I want to know at which share of Bi replaced by Sb the band gap of Bi2Se3 (single layer) comes to 0.708 eV, within 0.020 eV. To find out, I run PBEsol calculations in VASP. The settings at which I am able to carry out runs are 0, 16.7, 66.7, 83.3 and 100 %.

My first run is at 66.7 %. The result is 0.532 eV. The value so far is too low, but I do not yet know which way to go. A second run at 16.7 % gives 0.711 eV. This is within the tolerance, so the search ends here. To hit 0.708 eV exactly, interpolation between the runs points to about 17.5 %.